Using PBE in Quantum ESPRESSO 7.5, we calculate the density of 13 crystals of space group I4/mmm that contain copper one at a time until one reaches 6.2 g/cm³, within 0.3 g/cm³. The table below lists the mean atomic mass of each candidate, which is already known.

```
candidate   mean atomic mass (u)
Cu3Pt2                    116.16
Ba2Sc2CuO6                 47.65
GaCu2                      65.61
NaCuO                      34.18
CaCu2Si2                   44.67
CuAuSn                    126.41
Cu5Br4Cl                   67.28
Ba2Tl2CuO6                 76.63
ScCu2                      57.35
CuPdSn                     96.23
TlCu2S2                    79.12
Ba2La2CuO6                 64.73
CoNi2Cu2                   60.68
```

Earlier results for crystals of space group I4/mmm that contain copper show that those with a higher mean atomic mass mostly have a higher density. This trend guides the choice among the candidates. The search starts with Cu3Pt2, whose density is found to be 14.4 g/cm³. Being above the target, this result leads us to CaCu2Si2, which has a lower mean atomic mass of 44.67 u. The calculation returns 4.5 g/cm³. Drawing a straight line through the two most recent results, the target corresponds to a mean atomic mass of roughly 56.95 u. Of the candidates left, ScCu2 (57.35 u) is nearest, and its result is 6.3 g/cm³. Since this result falls within the tolerance, this is the crystal that was sought, found after three runs.